### Finding the pressure that gives Al2SbP (R3m) a desired mean nearest-neighbour distance

At which pressure does the mean nearest-neighbour distance of Al2SbP (R3m) come to 2.4178 Å, within 0.0040 Å? We settle this by calculations with PBE+D3(BJ) in CP2K 2026.2. Calculations are available only at the following settings: 0, 2, 4 and 8 GPa.

At 8 GPa, the first run gives 2.3668 Å. The value so far is too low. Since pressure usually brings the atoms closer together, the next setting to try is 2 GPa, which gives 2.4192 Å. Since this agrees with 2.4178 Å within the tolerance, the search is complete after two runs. An interpolation between the runs places the exact value of 2.4178 Å at roughly 2.16 GPa.